The aim here is to find the pressure at which TaN (WC type) attains a change in volume per atom of -2.3 %, to within 0.1 %. The change in volume per atom is computed with PBEsol in GPAW. No settings other than 3, 6, 9 and 12 GPa were considered in the runs.

At 12 GPa, the initial run returns -3.1 %. With the extreme setting already giving too low a value, the search can only proceed in one direction. The next run therefore uses 6 GPa, and the value it gives is -1.6 %. From a linear estimate based on the last two runs, the target should lie near 8.8 GPa. A run at the nearest available setting, 9 GPa, gives -2.3 %. With the result now inside the tolerance, the search ends. It required three runs in all.